For SiSnC2 (P3m1), we look for the biaxial strain in the (0001) plane that gives a band gap of 1.15 eV within 0.01 eV. Each run is a calculation with PBE in GPAW 26.7.0. Each run must use one of the following settings: -1.5, -1, -0.5 and 0 %.

The first run, at -1 %, gives 1.19 eV. This lies above the target. A second run at 0 % is needed to establish the direction, and it gives 1.25 eV. From the last two runs, a linear estimate gives about -1.67 %. The next run is made at -1.5 %, the setting closest to it, with the result 1.15 eV. This agrees with the target of 1.15 eV within the tolerance, which concludes the search after three runs.